# Finding the strain along [11-20] under uniaxial stress that gives PtSn (NiAs type) the mean nearest-neighbour distance we want

So, for PtSn (NiAs type): which strain along [11-20] under uniaxial stress brings its mean nearest-neighbour distance to 2.7695 Å, to within 0.0004 Å? We'll work it out with MACE-MPA-0, using MACE. We can only run it at -3, -2, -1 and 0 %, so those are the settings to pick from.

At 0 %, the result is 2.7783 Å. So far the result is too high. The physics helps here: stretching a crystal usually moves its atoms apart. Following that, we pick -2 %, which comes out at 2.7726 Å. If you draw a straight line through the last two points, it reaches the target near -3.1 %. So we go to -3 %, the closest available, and get 2.7695 Å. That lands inside the tolerance around the target of 2.7695 Å, so we stop.